The question is what biaxial strain in the (0001) plane brings the strain normal to the plane of MnSnO3 (R-3) to 1.68 %, give or take 0.30 %. It is settled by PBEsol calculations in Quantum ESPRESSO. The choice is restricted to -3, -1.5, +1.5 and +3 %.

Starting at +3 %, the value comes out at −3.23 %. So far the result is too low. It is known that a crystal that is stretched in a plane usually gets thinner across it. The search therefore moves to +1.5 %, which gives −1.66 %. On a linear estimate the target lies at about −1.7 %. The nearest setting that can be used is −1.5 %. It gives 1.69 %. That meets the target of 1.68 % within the tolerance, so no further runs are needed.